For Ti2InC (P6_3/mmc), we look for the biaxial strain in the (0001) plane at which the density equals 6.119 g/cm³ to within 0.010 g/cm³. Each run uses PBEsol in GPAW. The setting can take the values -1, 0, +1 and +2 %, and runs at intermediate settings are not possible.

At 0 %, the first result is 6.310 g/cm³. Setting +2 % is tried next and gives 6.121 g/cm³. The choice follows from the last result being too high, since stretching a crystal usually lowers its density. The result is close enough to 6.119 g/cm³, and no further runs are needed.